This search concerns Si4GeSn3 (P3m1). We want the biaxial strain in the (0001) plane at which its volume per atom is 25.858 Å³, within 0.050 Å³. All runs use GFN1-xTB in tblite. The available settings are -1.6, -0.8, 0, +0.8 and +1.6 %. No other values can be used.

First we calculate at +1.6 %. This gives 26.645 Å³. So far the result is too high. We use a known fact here: stretching a crystal usually gives it more volume. This points to 0 %, which gives 26.127 Å³.

From the last two runs, a straight line points to about -0.83 %. We use -0.8 %, the nearest available setting. The result is 25.884 Å³. This lies within the tolerance. The search took three runs.